Screening films with (10-10) faces by surface energy

Which of 12 films with (10-10) faces has a surface energy of 2.460 J/m², within 0.080 J/m²? Candidates are calculated one at a time, using PET-OMat-S in UPET 0.3.1. Each candidate has a mean nearest-neighbour distance from earlier calculations. These are listed below.

| candidate | crystal structure | film | mean nearest-neighbour distance (Å) |
|---|---|---|---|
| TiTaN2(10-10) | P-3m1 | 10.2 Å | 2.12 |
| AlAs(10-10) | wurtzite | 13.8 Å | 2.45 |
| RhPb(10-10) | P6/mmm | 18.0 Å | 2.79 |
| YMg2(10-10) | P6_3/mmc | 5.2 Å | 3.08 |
| Ti2O(10-10) | CdI2 type | 5.2 Å | 2.04 |
| CrFe2(10-10) | P-3m1 | 3.4 Å | 2.32 |
| ScAlN2(10-10) | R-3m | 5.3 Å | 1.92 |
| Ni(10-10) | hcp | 12.9 Å | 2.44 |
| Ta2GaC(10-10) | P6_3/mmc | 5.4 Å | 2.28 |
| GeSn2C(10-10) | P6_3mc | 16.9 Å | 2.34 |
| CaGa2(10-10) | P6_3/mmc | 15.3 Å | 2.83 |
| CdZnS2(10-10) | P6_3mc | 10.4 Å | 2.37 |

The choice is guided by earlier results for films with (10-10) faces. There, a larger mean nearest-neighbour distance usually means a lower surface energy. Ni(10-10) is calculated first. It gives 2.059 J/m². The value lies below the target. A candidate with a smaller mean nearest-neighbour distance is needed. Ta2GaC(10-10), at 2.28 Å, gives 2.475 J/m². The result matches 2.460 J/m². This crystal is the answer.